### Lattice parameter a of Al2AsP (R3m) as a function of pressure

Target: a lattice parameter a of 3.9456 Å within 0.0020 Å for Al2AsP (R3m). Variable: pressure. Calculations: PBE, VASP. Only the settings 0, 0.5, 1, 1.5 and 2 GPa are available for calculation.

Run 1 (0 GPa): 3.9714 Å. The value is too high. Given that pressure usually shortens the lattice parameters, the appropriate next setting is 0.5 GPa. The run with 0.5 GPa gives 3.9626 Å. By a straight line through the last two points, the target lies at about 1.47 GPa. Next run at 1.5 GPa, the nearest possible setting, gives 3.9459 Å. This is close enough to the target, and the search ends here after three runs.